Search among crystals with the fluorite structure for a target maximum zone-centre phonon frequency without LO shift

The task is to find which of 9 crystals with the fluorite structure has a maximum zone-centre phonon frequency without LO shift of 270 cm⁻¹, to within 6 cm⁻¹. The maximum zone-centre phonon frequency without LO shift is calculated for one candidate at a time with AM05 in VASP 6.6.1. Values of volume per atom from earlier calculations are available for all candidates and are given here.

| candidate | volume per atom (Å³) |
|---|---|
| LuH2 | 10.216 |
| CaF2 | 13.455 |
| NiSi2 | 12.955 |
| CaCl2 | 24.837 |
| SrF2 | 16.289 |
| LuBr2 | 26.344 |
| TiSi2 | 16.801 |
| CoSi2 | 12.427 |
| RuSi2 | 14.820 |

Among crystals with the fluorite structure, a larger volume per atom has generally gone with a lower maximum zone-centre phonon frequency without LO shift in earlier results, and the search is steered accordingly.

The first candidate is NiSi2, with a maximum zone-centre phonon frequency without LO shift of 336 cm⁻¹. Being too high, this points towards a larger volume per atom. The candidate CaF2, with a volume per atom of 13.455 Å³, gives 313 cm⁻¹. The value exceeds the target. We therefore moved to RuSi2, whose volume per atom is larger at 14.820 Å³, and obtained 273 cm⁻¹. The result lies within tolerance of the target of 270 cm⁻¹, so the search closes with this crystal.